# Determination of the strain along [11-20] under uniaxial stress that gives NiO (R-3m) a prescribed density

The question considered here is at which strain along [11-20] under uniaxial stress the density of NiO (R-3m) reaches 6.71 g/cm³, to within 0.01 g/cm³. It is answered by calculations with rigid-ion Morse in LAMMPS. Calculations can be performed only at the following settings: -2, -1, 0, +1 and +2 %.

The initial run is made at 0 %. It gives 6.75 g/cm³.
The next run uses +2 % and gives 6.68 g/cm³. This setting was chosen because the value so far was too high, and stretching a crystal usually lowers its density.
Drawing a straight line through the two most recent results, one expects the target at roughly +1.1 %. At +1 %, the nearest setting to this, the value is 6.71 g/cm³.
The result is thus close enough to the target, and the search is complete after three runs.

The runs described above are listed below in the order in which they were carried out.

```
strain (%),density (g/cm³)
0,6.75
2,6.68
1,6.71
```